The question is which of 9 crystals that contain arsenic has a minimum direct gap of 0.9 eV, within 0.1 eV. The minimum direct gap is calculated with G0W0@r2SCAN in VASP, one candidate at a time. The geometries come from a prior relaxation with r2SCAN.

For each candidate, the mean atomic mass is already known. It is given below.

\begin{tabular}{lrr}
\hline
candidate & structure & mean atomic mass (u) \\
\hline
Ga4AsP3 & R3m & 56 \\
In7As3P4 & R3m & 82 \\
B7Sb2As2P3 & R3m & 40 \\
AlAs & wurtzite & 51 \\
B2SbAs & Cm & 55 \\
GaIn6As7 & R3 & 92 \\
In4AsP3 & R3m & 78 \\
AsNO & Cc & 35 \\
B3Sb2As & P3m1 & 58 \\
\hline
\end{tabular}

Earlier results for crystals that contain arsenic show a trend. Those with a higher mean atomic mass mostly have a smaller minimum direct gap. This guides the choice of candidates.

The first calculation is for AsNO. The result is 5.6 eV. Too high. The next pick is GaIn6As7, whose mean atomic mass is higher, at 92 u. It gives 0.4 eV. The target should lie near a mean atomic mass of 87 u, by a straight line through the last two results. In7As3P4 has 82 u, the nearest value left. The calculation gives 0.7 eV. The last two results define a straight line. It reaches the target near a mean atomic mass of 75 u. In4AsP3 is the nearest candidate left, at 78 u. It gives 1.0 eV. The tolerance is met. This crystal is the result of the search.